### Finding the strain along [001] under uniaxial stress that gives V2ZnO6 (C2/m) the wanted density

The question is at which strain along [001] under uniaxial stress the density of V2ZnO6 (C2/m) comes to 4.364 g/cm³, within 0.005 g/cm³. It is settled by SevenNet-0+D3(BJ) calculations run in SevenNet. Runs are possible only at -2, -1, 0, +1 and +2 %.

A first calculation at 0 % yields 4.302 g/cm³. Current result too low, and stretching a crystal usually lowers its density, so the search moves to -2 %. Result: 4.381 g/cm³. With the target between the values at -2 % and 0 %, the run at -1 % gives 4.354 g/cm³. Neither -2 % nor -1 % is within the tolerance, although 4.364 g/cm³ falls between their results and no available setting lies between them. Best: -1 %, 4.354 g/cm³. Interpolating linearly gives about -1.4 %.

Table of these runs, chronological:

| strain (%) | density (g/cm³) |
|---|---|
| 0 | 4.302 |
| -2 | 4.381 |
| -1 | 4.354 |